Sought among 10 crystals of four elements: a formation energy of −2.40 eV/atom, within 0.10 eV/atom. Candidates are calculated one at a time with MACE-MPA-0 in MACE. From previous calculations, the candidates have the following mean nearest-neighbour distances:

| candidate | structure | mean nearest-neighbour distance (Å) |
|---|---|---|
| ZnNiSeS | Cm | 2.3129 |
| AlInCo4Ru2 | R-3m | 2.4785 |
| LaTaGe2O8 | I-4m2 | 1.8585 |
| NiRu2Si2Ge | P4/mmm | 2.5064 |
| Hf2Ti2VN5 | I4/mmm | 2.0799 |
| NaLaZr2O6 | I-42m | 2.2028 |
| LuYTa2O8 | C2 | 1.9739 |
| Cu2AgAuSn2 | P4/mmm | 2.7337 |
| Mg2ZnHgO4 | Imm2 | 2.0754 |
| Ga3In5Sb4P4 | Pm | 2.5767 |

Earlier results for crystals of four elements show that a larger mean nearest-neighbour distance mostly goes with a higher formation energy. This guides the choice of candidates. First candidate: NiRu2Si2Ge, −0.41 eV/atom. Above the target, so a smaller mean nearest-neighbour distance is tried next. Hf2Ti2VN5, at 2.0799 Å, gives −1.64 eV/atom. The result is too high, which points to a smaller mean nearest-neighbour distance. The next candidate is therefore LaTaGe2O8, with a mean nearest-neighbour distance of 1.8585 Å, and it gives −2.46 eV/atom. Done after three runs: LaTaGe2O8 reaches −2.46 eV/atom.